# InS (single layer): finding the strain along the line at right angles to a shortest lattice vector under uniaxial stress that gives a chosen band gap

At what strain along the line at right angles to a shortest lattice vector under uniaxial stress does the band gap of InS (single layer) reach 1.50 eV, within 0.01 eV? Calculations with PBEsol in Quantum ESPRESSO answer this question. A separate relaxation with PBE supplied the crystal structures. The settings open to calculation are -1.5, -0.75, 0, +0.75 and +1.5 %.

The first run, at 0 %, gives 1.60 eV. The first result is too high. A second run at -1.5 % is needed to see the trend, and it gives 1.68 eV. By a linear estimate, the target lies at about +1.88 %. The closest setting we can use is +1.5 %, which gives 1.50 eV. This meets the target of 1.50 eV within the tolerance. The search stops after three runs.